We look among 9 films that contain selenium for one with an ionisation energy of 6.4 eV, within 0.1 eV. The ionisation energy is calculated with HSE06 in the unnamed plane-wave code, one candidate after another. These calculations start from structures relaxed with PBEsol, not with the method used for the properties themselves. We begin from the band gap of the candidates, taken from earlier calculations and given in the table that follows.

```
candidate	crystal structure	film	band gap (eV)
La2MgHfSeO5(11-20)	–	11 Å, Se at the surface	3.762
Ga2HgSe2(010)	C2/m	7.5 Å	1.011
MgZnSe2(11-20)	R3m	6.1 Å	3.290
GaCuSe2(110)	I-42d	17.7 Å	1.811
NaAuSe(11-20)	P6_3/mmc	8.8 Å	2.970
ZnHgTeSe(11-20)	R3m	8.6 Å	1.729
Cu4SeO(110)	P-43m	6.6 Å	1.648
Zn4HgTe2Se3(11-20)	R3m	8.3 Å	2.225
ZnHgSeS(11-20)	P3m1	10.1 Å	1.934
```

The search is guided by a trend seen in earlier results for films that contain selenium, namely that those with a larger band gap mostly also have a higher ionisation energy.

1. The search opens with ZnHgSeS(11-20), which gives 6.0 eV.
2. Since the value is too low, we choose NaAuSe(11-20), which has a larger band gap of 2.970 eV. The calculation yields 5.8 eV.
3. Contrary to the rule of thumb, NaAuSe(11-20) takes us further from the target. The band gap evidently does not decide the matter alone, and we continue. To raise the value, the next candidate is La2MgHfSeO5(11-20), with a larger band gap, namely 3.762 eV. Its result is 7.5 eV.
4. The linear estimate from the last two results is a band gap of about 3.250 eV. Among the remaining crystals, MgZnSe2(11-20), with 3.290 eV, is nearest, and its value is 6.4 eV.

This is close enough to the target of 6.4 eV, so this is the crystal we set out to find.